A density of states at the Fermi level of 0.54 states/eV per atom, to within 0.02 states/eV per atom, is wanted from among 13 crystals that contain gold. The density of states at the Fermi level is worked out in the unnamed plane-wave code with PBE, one crystal at a time. The table lists the mean atomic mass of each candidate, which is already known.

| candidate | structure | mean atomic mass (u) |
|---|---|---|
| Mn6GaAuC2 | P4/mmm | 62 |
| AuSn | NiAs type | 158 |
| Au3PtSn2Bi2 | P3m1 | 180 |
| Au4SiPbP4 | Amm2 | 115 |
| MgCoAu | Amm2 | 93 |
| LuZrAu3Pt | Cm | 175 |
| Mn6AlAuC2 | P4/mmm | 58 |
| LuZrAu4 | C2/m | 176 |
| Ni2AuSn | Heusler | 108 |
| CdAuPb8 | C222 | 197 |
| VNiAu | Imm2 | 102 |
| Au4GePbP4 | Amm2 | 119 |
| NaAu2 | cubic Laves | 139 |

In earlier results for crystals that contain gold, the density of states at the Fermi level was mostly lower where the mean atomic mass was higher. This rule, limited to crystals that contain gold, informs the selection.

Au3PtSn2Bi2 is calculated first and gives 0.44 states/eV per atom. The result falls short. Choosing a lower mean atomic mass leads to AuSn (158 u), which gives 0.33 states/eV per atom. Against the rule of thumb, AuSn ends up further from the target. Clearly mean atomic mass is not the only factor. The search goes on. Since the value is too low, Ni2AuSn is chosen for its lower mean atomic mass of 108 u. Its result is 0.55 states/eV per atom. That result meets the target of 0.54 states/eV per atom, and the search stops after three runs.